Which pressure brings the volume per atom of SrSn2PbO6 (P-6m2) to 14.643 Å³, within 0.060 Å³? Calculations with PET-OMat-S, done in UPET, settle this. Only the settings 0, 1.5, 3 and 6 GPa can be computed.

At 1.5 GPa, the first run gives 15.433 Å³. The value is too high. We know that pressure lowers the volume per atom. So we move to 3 GPa. The result is 15.144 Å³. A straight line through the last two runs reaches the target at about 5.6 GPa. The nearest available setting is 6 GPa. It gives 14.649 Å³. The result is close enough to the target. No further run is needed.